Finding the biaxial strain in the (0001) plane at which Hf3Si3N8 (R3) reaches a given mean nearest-neighbour distance

The question is this. At which biaxial strain in the (0001) plane does the mean nearest-neighbour distance of Hf3Si3N8 (R3) reach 1.808 Å, within 0.001 Å? Calculations with PBEsol in Quantum ESPRESSO will answer it. Runs are possible at 0, +1.5, +3 and +4.5 %, and at no other setting.

The search starts at 0 %, which gives 1.805 Å.

The current value is too low. We recall that stretching a crystal usually moves its atoms apart. This points to +3 % as the next setting, and the calculation gives 1.812 Å.

A linear estimate from the last two results points to about +1.3 %. We take the closest setting, +1.5 %, and obtain 1.808 Å.

That value falls within the tolerance, and the search stops here.